### Finding the biaxial strain in the (11-20) plane that gives CdO (wurtzite) a desired density

Calculations with PBEsol in Quantum ESPRESSO 7.5 are used to determine the biaxial strain in the (11-20) plane at which CdO (wurtzite) reaches a density of 6.508 g/cm³, allowing a deviation of 0.008 g/cm³. Calculations are available only at -2, -1, 0, +1 and +2 %, so the answer can be given only in terms of these settings.

Starting at 0 %, the first run returns 6.573 g/cm³. It is established that stretching a crystal usually lowers its density. As the value found up to this point is too high, the search continued at +1 %, where the calculation gave 6.538 g/cm³.

A linear estimate based on the last two runs puts the target near +1.9 %. Since the closest setting available is +2 %, the run is made there, with a result of 6.502 g/cm³. The result is thus within the tolerance, which concludes the search after three runs.